Which of the crystals of space group C2/m has the band gap we want

We have 10 crystals of space group C2/m and want the one whose band gap is 0.48 eV, within 0.09 eV. Each candidate gets its own PBEsol+D3 calculation in GPAW, one after another. The starting point is a set of structures relaxed with PBEsol, a different method from the one behind these results.

We already know the mean atomic mass of all the candidates:

| candidate | mean atomic mass (u) |
|---|---|
| MgZnCdO3 | 41.7 |
| Zn2Al3 | 42.3 |
| Ga2O3 | 37.5 |
| BaBiO3 | 78.9 |
| GaInO3 | 46.5 |
| AlIn4N5 | 55.6 |
| CaC2 | 21.4 |
| AlGaS3 | 38.6 |
| In2Ge2O7 | 44.3 |
| Mg2ZnO3 | 27.0 |

Earlier results for crystals of space group C2/m show that a higher mean atomic mass mostly goes with a smaller band gap, and we use that to pick the next candidate.

The first candidate is Ga2O3, with a band gap of 2.21 eV.

The result is too high, so a crystal with a higher mean atomic mass comes next: AlIn4N5, with a mean atomic mass of 55.6 u. It gives 0.50 eV.

That settles it: this crystal is the one we were looking for.